The Young's modulus was to come to 18.9 GPa, within 2.0 GPa, for one of 11 crystals that contain tellurium. The candidates were calculated singly with LDA in VASP.

The candidates, with their volume per atom from earlier calculations, were as follows.

| candidate | structure | volume per atom (Å³) |
|---|---|---|
| Cd3Te2Se | I-4m2 | 31.110 |
| Cs2Te | antifluorite | 53.691 |
| Na4Ag4TeSe2S | I4mm | 20.628 |
| CeTe | CsCl type | 26.494 |
| Pb4TeSe3 | Pm-3m | 28.933 |
| MgZnTe2 | R3m | 29.705 |
| PbTe | rock salt | 32.696 |
| K2Te | antifluorite | 41.716 |
| Cd2TeSe | P3m1 | 30.174 |
| ZnCd2Hg3Te6 | Cm | 32.260 |
| Mg3TeS2 | P3m1 | 25.091 |

Among crystals that contain tellurium, earlier results had shown that the Young's modulus was mostly lower where the volume per atom was larger. The candidates were picked with this in mind.

The calculation for Na4Ag4TeSe2S, taken first, gave 47.5 GPa. The result was too high. Next came Cd2TeSe, with a larger volume per atom of 30.174 Å³, which gave 41.0 GPa. Too high, so the search moved to a larger volume per atom, choosing K2Te at 41.716 Å³. It gave 19.4 GPa. The crystal sought had been found, after three runs.